The question addressed here is which of 9 crystals that contain fluorine reaches a band gap of 1.672 eV, allowing a deviation of 0.200 eV. Candidates were calculated singly with PBEsol in Quantum ESPRESSO 7.5. Before these calculations, all structures were relaxed with PBE.

The mean atomic mass is available for all candidates and is tabulated here.

```json
[
  {"candidate": "ScInF6", "structure": "P-3m1", "mean atomic mass (u)": 34},
  {"candidate": "K2CoAgF6", "structure": "Fm-3m", "mean atomic mass (u)": 36},
  {"candidate": "CaMgF4", "structure": "Pmn2_1", "mean atomic mass (u)": 23},
  {"candidate": "Rb2GeF6", "structure": "Fm-3m", "mean atomic mass (u)": 40},
  {"candidate": "Cs4PdPtF12", "structure": "R-3m", "mean atomic mass (u)": 59},
  {"candidate": "BeF2", "structure": "rutile", "mean atomic mass (u)": 16},
  {"candidate": "CdSnF4", "structure": "R-3m", "mean atomic mass (u)": 51},
  {"candidate": "HfNF", "structure": "Pmn2_1", "mean atomic mass (u)": 70},
  {"candidate": "BaNaGaF6", "structure": "P312", "mean atomic mass (u)": 38}
]
```

Within crystals that contain fluorine, the mean atomic mass and the band gap have mostly moved in opposite directions in earlier results, those with a higher mean atomic mass having a smaller band gap. The next candidate is chosen accordingly. The search begins with BeF2, which gives 8.551 eV. The value lies above the target. Cs4PdPtF12, whose mean atomic mass is higher at 59 u, is therefore calculated next and gives 1.638 eV. This crystal meets the target within the tolerance and is the one sought.